For In6As5P (Pm), the density depends on the share of In replaced by Al. We look for the setting that gives 5.21 g/cm³, within 0.10 g/cm³, using r2SCAN in VASP. Only a fixed set of settings can be run: 0, 16.7, 66.7, 83.3 and 100 %.

A first calculation at 100 % gives 3.50 g/cm³. The opening run, at one extreme of the settings, fell short of the target. Because of this, only settings on one side are left. We try 83.3 % next and obtain 3.89 g/cm³.

A linear estimate from the last two runs puts the target at about 27 %. The closest setting we can use is 16.7 %, and it gives 5.16 g/cm³. That value is near enough to the target, so we stop after three runs.

The following table sums up the runs. They are listed in the same order as they were performed.

```
share replaced (%),density (g/cm³)
100,3.50
83.3,3.89
16.7,5.16
```